The question for Nb2SeS3 (single layer) is at which share of Nb replaced by Mo its lattice parameter a reaches 3.2723 Å, within 0.0080 Å. We answer it with PBE calculations in VASP 6.6.1. We can run the calculations at 0, 25, 50, 75 and 100 % and at no other settings.

First up is 50 %, giving 3.3121 Å. That is too high, and one run does not show which way to move, so the second run goes at 75 %. It gives 3.2719 Å. That is inside the tolerance, so the search stops here after two runs.